The search seeks, among 9 crystals that contain tellurium, one with an elastic constant C11 of 95.6 GPa to within 3.0 GPa, calculating each candidate in turn with PET-OMat-S in UPET 0.3.1.

Earlier calculations provide the volume per atom for every candidate, as shown below.

```
candidate	volume per atom (Å³)
ZnTe (wurtzite)	29.6
CrCuTe2 (P4/mmm)	22.1
Hg3TeS2 (P3m1)	30.2
Mg3SnTe2S2 (P4/mmm)	24.6
Ba2ZnTeO6 (Fm-3m)	14.1
ZnSnTeSe (R3m)	31.9
Hf6FeTeS (P-6)	19.3
GaAuTe2 (R-3m)	25.1
In6Te2SeS12 (I4/m)	27.7
```

In earlier results for crystals that contain tellurium, those with a larger volume per atom mostly showed a lower elastic constant C11. Candidates are chosen with this in mind.

Calculation begins with In6Te2SeS12, whose elastic constant C11 is 37.0 GPa.

To raise the result, Hf6FeTeS, with a smaller volume per atom of 19.3 Å³, is calculated next: 169.9 GPa.

From the last two results, a linear estimate gives a volume per atom of about 24.0 Å³. The closest candidate left is Mg3SnTe2S2 (24.6 Å³), which gives 95.3 GPa.

The search ends here, as this crystal fulfils the requirement.